To find which of 11 crystals that contain aluminium reaches a minimum direct gap of 1.97 eV within 0.10 eV, the candidates are calculated one after another with the unnamed plane-wave code at the r2SCAN level. As a starting point, the formation energy of every candidate is available from earlier calculations, and these values are given in the following table.

```
candidate	formation energy (eV/atom)
CaHfAl2O6 (P4/mmm)	-3.1927
AlGa7N8 (Cm)	-0.7744
AlInB2P4 (Amm2)	-0.1670
AlIn2SbAs2 (Cm)	-0.3740
Al2GaInP4 (P-4m2)	-0.5843
ScAl3Ga2N6 (Cm)	-1.2986
Al2Ru (Fddd)	-0.7733
LiAlO2 (I4_1/amd)	-2.9386
Sc2Al2InN5 (C2/m)	-1.3102
AlGa2AsP2 (C222_1)	-0.5631
Al2TeSe4 (I4/m)	-0.7262
```

Since earlier results for crystals that contain aluminium show that those with a higher formation energy mostly have a smaller minimum direct gap, the formation energy of each candidate offered a guide to where its minimum direct gap would lie. CaHfAl2O6 is taken as the first candidate and yields 3.38 eV. Because the last value is too high, LiAlO2 is chosen next for its higher formation energy of -2.9386 eV/atom, yielding 7.39 eV. Contrary to the guiding rule, the result for LiAlO2 lies further from the target, so factors other than the formation energy also play a part. As the result exceeds the target, the search turns to a crystal with a higher formation energy, namely AlInB2P4 (-0.1670 eV/atom), and obtains 0.66 eV. Joining the last two results by a straight line suggests a formation energy near -0.7065 eV/atom. The nearest remaining candidate is Al2TeSe4, with -0.7262 eV/atom, for which the result is 2.09 eV. The value lies above the target, which points to a candidate whose formation energy is higher. For Al2GaInP4, with -0.5843 eV/atom, the result is 2.00 eV. This value matches the target of 1.97 eV within the tolerance, so this crystal is the one sought.